## Search among crystals of two elements for a given effective hole mass

Task: among 11 crystals of two elements, find one with an effective hole mass of 0.207 mₑ, within 0.040 mₑ. Method: r2SCAN+rVV10. Program: VASP. One candidate per run. These calculations start from structures relaxed with another method, r2SCAN+D3(BJ).

The band gap of every candidate is known from earlier calculations:

```json
[
  {"candidate": "WSe3 (P4/ncc)", "band gap (eV)": 0.6},
  {"candidate": "BiI (C2/m)", "band gap (eV)": 0.9},
  {"candidate": "As2Te3 (Pnma)", "band gap (eV)": 0.3},
  {"candidate": "WS2 (P6_3/mmc)", "band gap (eV)": 1.1},
  {"candidate": "SI (Aea2)", "band gap (eV)": 1.4},
  {"candidate": "SiBr4 (P2_1/c)", "band gap (eV)": 4.6},
  {"candidate": "SiS2 (Ibam)", "band gap (eV)": 3.1},
  {"candidate": "SnO (Pmn2_1)", "band gap (eV)": 1.6},
  {"candidate": "SiSe2 (Ibam)", "band gap (eV)": 2.0},
  {"candidate": "As2Se3 (Pnma)", "band gap (eV)": 0.9},
  {"candidate": "BiBr (C2/m)", "band gap (eV)": 0.8}
]
```

The choice uses a trend seen before in crystals of two elements. Crystals of this kind with a larger band gap mostly have a larger effective hole mass.

1. First candidate: WS2. Its effective hole mass comes out at 0.639 mₑ.
2. This is too high. The next choice is As2Te3, whose band gap is smaller, at 0.3 eV. It gives 0.202 mₑ.

The result is within the tolerance. This crystal is the answer. The search took two runs.